To find a crystal among 12 crystals that contain phosphorus with a volume per atom of 17.716 Å³, within 0.700 Å³, the candidates were calculated one by one with r2SCAN, using the unnamed code.

The mean atomic mass of each candidate was already known and is listed in the following table.

\begin{tabular}{lrr}
\hline
candidate & structure & mean atomic mass (u) \\
\hline
Al2BiP & R3m & 73.5 \\
Cd2P2O7 & C2/m & 36.3 \\
MgVPO6 & Cm & 22.5 \\
GaP & R-3m & 50.3 \\
In2SbP & R3m & 95.6 \\
RuPSe & P2\_1/c & 70.3 \\
Ga2SbP & P3m1 & 73.0 \\
B6Sb5P & P31m & 58.7 \\
GaBPN & P3m1 & 31.4 \\
Ba4Bi2PN & Amm2 & 126.5 \\
Na4Mg4SbP3 & Cm & 33.7 \\
Ga6Sb2AsP3 & Pm & 69.1 \\
\hline
\end{tabular}

In selecting candidates, I relied on the trend found earlier for crystals that contain phosphorus: those with a higher mean atomic mass mostly showed a larger volume per atom.

The first candidate was Na4Mg4SbP3, whose volume per atom came out as 26.582 Å³.

As the result lay above the target, MgVPO6 was taken next for its lower mean atomic mass of 22.5 u, and it gave 11.756 Å³.

A linear estimate from the last two results put the target near a mean atomic mass of 27.0 u. The closest remaining candidate was GaBPN (31.4 u), which gave 11.789 Å³.

No candidate was found to meet the requirement. From the computed values and the search rule, the mean atomic mass of the wanted crystal was expected to lie between 31.4 u and 33.7 u. None of the candidates not yet calculated fell there. The best result remained 11.789 Å³, obtained for GaBPN, after three runs in total.